Goal: find the thickness of a film with (111) faces at which the density of states near the Fermi level of RuGe2 (fluorite) is 0.724 states/eV per atom, give or take 0.007 states/eV per atom. The calculations are done with PBEsol in Quantum ESPRESSO 7.5. Only a fixed set of settings is available for runs, namely 6.8, 10.2, 13.5 and 16.9 Å.

Starting at 10.2 Å, we get 0.646 states/eV per atom. That is too low, and from one run we cannot tell which way to go, so the second run is at 13.5 Å. It gives 0.647 states/eV per atom. The step helped but did not get us there, so we push on to 16.9 Å, which gives 0.719 states/eV per atom. With that, the result is inside the tolerance and no further runs are needed.

The table below collects every run from this page, in the order they were made.

| thickness (Å) | DOS within 0.2 eV of the Fermi level (states/eV per atom) |
|---|---|
| 10.2 | 0.646 |
| 13.5 | 0.647 |
| 16.9 | 0.719 |